# Finding the biaxial strain in the (0001) plane that gives Pd4SiGe (P-6) a chosen mean nearest-neighbour distance

We want to find the biaxial strain in the (0001) plane at which Pd4SiGe (P-6) has a mean nearest-neighbour distance of 2.4945 Å, give or take 0.0030 Å. To get there we run MACE-MPA-0 calculations in MACE 0.3.16. Keep in mind that runs are possible only at -2.25, -1.5, -0.75 and 0 %, and at no other setting.

We begin at 0 %, which gives 2.5143 Å.
The result is too high. It helps to recall that stretching a crystal usually moves its atoms apart. Following that, we try -1.5 %, which gives 2.4897 Å.
Since the results at -1.5 % and 0 % fall on opposite sides of the target, we go to -0.75 %, between the two. That gives 2.5031 Å.
So the search ends without a setting that works. The results for -1.5 % and -0.75 % sit on either side of 2.4945 Å, and each is outside the tolerance. Of the two, -1.5 % comes closest, with 2.4897 Å. Drawing a straight line between them, we would reach the target at roughly -1.23 %.